Among 11 crystals that contain tantalum, I'm looking for one whose effective electron mass comes to 1.75 mₑ, within 0.05 mₑ. Method: PBEsol in VASP, one candidate per run.

Here is the band gap for each candidate, taken from earlier calculations.

| candidate | structure | band gap (eV) |
|---|---|---|
| Li16Ta2As8O | R-3 | 1.652 |
| Ca2TaBiO6 | I4/m | 2.394 |
| LaY2TaO7 | Cmcm | 3.571 |
| TaNb3N4 | Cm | 0.354 |
| TaNb5N10 | Cm | 0.753 |
| NaLiTa2O6 | Pmm2 | 2.157 |
| RbLiTa2O6 | P4/mmm | 2.111 |
| LuTa2InO8 | P2 | 3.543 |
| KTa3O8 | Pmmn | 3.134 |
| Na2TaNbO6 | P4/m | 1.920 |
| Lu3Y3Ta2O14 | C2 | 3.373 |

Among crystals that contain tantalum, a larger band gap has mostly gone with a larger effective electron mass in earlier results, so the search uses that as a guide.

Candidate 1 is KTa3O8, with an effective electron mass of 1.04 mₑ.

That's too low, so next is a crystal with a larger band gap: LaY2TaO7, at 3.571 eV. It gives 1.76 mₑ.

That is the one. Finished after two runs.